The minimum direct gap of crystals that contain germanium and the search for a target value

Using PBE in CP2K, we calculate the minimum direct gap of 12 crystals that contain germanium one by one until a value of 2.93 eV, within 0.10 eV, is found. The crystal structures used here had been relaxed beforehand with PBEsol. As a guide, the following table lists the known mean atomic mass of each candidate.

```
candidate,mean atomic mass (u)
Ti2GeO6 (C2),29.37
ZrHfGe2O8 (I-4),45.25
TiGeC2 (P6_3mc),36.13
CaLi2GeO4 (I-42m),23.82
ScTaGe2O6 (Fm-3m),46.72
Hf2NiPtGe2 (R3m),126.00
ZrTiGe2O6 (I4mm),38.03
Zr3GeO8 (Cmmm),39.52
HfGe2SnO6 (P4/m),53.85
In2Ge2O7 (C2/m),44.26
CdGeP2 (I-42d),61.75
ZrGe3O8 (Pmmm),36.43
```

Earlier results for crystals that contain germanium show that those with a higher mean atomic mass mostly have a smaller minimum direct gap. We use this to guide the choice among the candidates.

The first candidate is ZrGe3O8. Its minimum direct gap is 1.02 eV. Too low. Following the rule of thumb, we move to a lower mean atomic mass and calculate CaLi2GeO4 (23.82 u), which gives 4.52 eV. A straight line through the last two results puts the target at a mean atomic mass of about 29.55 u. Of the candidates left, Ti2GeO6 comes nearest, at 29.37 u, and it gives 3.86 eV. The result lies above the target, and we therefore turn to a crystal with a higher mean atomic mass: TiGeC2, whose mean atomic mass is 36.13 u. It gives 1.39 eV. Here the search stops with no hit. The rule behind the search, applied to the results gathered so far, calls for a mean atomic mass between 29.37 u and 36.13 u. No candidate left untried lies between these bounds. The best result obtained is still that of Ti2GeO6, which gave 3.86 eV.